The task: find the biaxial strain in the (001) plane at which Pt3W (I4/mmm) has a volume per atom of 15.26 Å³, within 0.02 Å³. We calculate with PET-OMat-S in UPET. We restrict the search to -2.25, -1.5, -0.75 and 0 %, since these are the only settings at which a run is possible.

Our first setting is 0 %. It gives 15.48 Å³.

The value so far is too high. Since stretching a crystal usually gives it more volume, we move to -1.5 %, which gives 15.30 Å³.

That brings us closer without reaching the target. We go further, to -2.25 %, which gives 15.20 Å³.

Settings -2.25 % and -1.5 % are neighbours, and their results bracket 15.26 Å³. Neither result is close enough. We report -1.5 % as the closest, at 15.30 Å³, and a linear interpolation puts the target near -1.80 %.